Calculations with SevenNet-0+D3(BJ), carried out in SevenNet 0.13.0, are used to find the pressure at which SrTiAl2O6 (R32) has a volume per atom of 10.016 Å³, to within 0.020 Å³. At settings other than 0, 2.5, 5 and 7.5 GPa, no runs could be done.

Starting at 0 GPa, one obtains 10.150 Å³. It is known that pressure lowers the volume per atom. With the current value too high, the search therefore moves to 5 GPa, where the result is 9.872 Å³.

By a linear estimate based on the last two runs, the target lies at about 2.4 GPa. The next run is therefore at 2.5 GPa, with the result 10.007 Å³. The deviation from the target is now within the tolerance, and the search is concluded.